Selecting from crystals of space group P6_3/mcm by volume per atom

Which of 11 crystals of space group P6_3/mcm has a volume per atom of 17.9 Å³, within 0.9 Å³? We calculate the volume per atom one candidate at a time with PBEsol in VASP 6.6.1. The table gives the known mean atomic mass of every candidate.

| candidate | mean atomic mass (u) |
|---|---|
| Hf3W2Si3 | 123.4 |
| Sr6GaAs5 | 80.8 |
| Zr5Si3 | 67.5 |
| Ba3N | 106.5 |
| Fe5Si3 | 45.4 |
| Ti2V3Ge3 | 58.3 |
| La5Sn3 | 131.3 |
| Sc5Pb3 | 105.8 |
| Hf3Cr2Al3 | 90.1 |
| Mn5Si3 | 44.9 |
| Hf3Ta2Al3 | 122.3 |

Among crystals of space group P6_3/mcm, a higher mean atomic mass has mostly gone with a larger volume per atom in earlier results, and this guides the search.

Ti2V3Ge3 is tried first, with a volume per atom of 14.6 Å³. This is too low, so a crystal with a higher mean atomic mass follows: Zr5Si3 (67.5 u), giving 18.8 Å³. This crystal is the one sought, and the search ends.